**Finding a crystal with a given maximum zone-centre phonon frequency without LO shift among crystals of space group R3m**

We search 11 crystals of space group R3m for one with a maximum zone-centre phonon frequency without LO shift of 314.45 cm⁻¹, within 20.00 cm⁻¹, computing candidates one by one with PBEsol in the unnamed plane-wave code.

Earlier calculations give the volume per atom of each candidate, listed below.

```
candidate,volume per atom (Å³)
AlGa3InP5,21.19
Mg2Hg2TeSe3,29.08
Al4GaAsP4,20.85
Ca2ClF3,16.52
TaVC2,12.40
Al2TeC,18.95
In5As3N2,22.63
ZnGaIn3CdO8,12.69
CdSnAsP,26.61
AlB3As2P2,14.29
Al2O3,9.10
```

Earlier results for crystals of space group R3m show that those with a larger volume per atom mostly have a lower maximum zone-centre phonon frequency without LO shift. This guides the choice of candidates.

We start with TaVC2, which gives 669.53 cm⁻¹. The value lies above the target. Next is CdSnAsP, whose volume per atom of 26.61 Å³ is larger, and it gives 315.77 cm⁻¹. Here the search ends, since this is the crystal that was looked for.